This entry records a search for the pressure that brings the mean nearest-neighbour distance of SiSn (wurtzite) to 2.58 Å, with a tolerance of 0.01 Å. Each run uses GFN1-xTB in tblite. Calculations are available only at 0, 1, 2 and 4 GPa.

The initial calculation, at 0 GPa, returns 2.61 Å.

At this stage the result is too high. It is known that pressure usually brings the atoms closer together, so the search moved to 2 GPa, which gave 2.58 Å.

This meets the target within the tolerance, so the search is complete after two runs.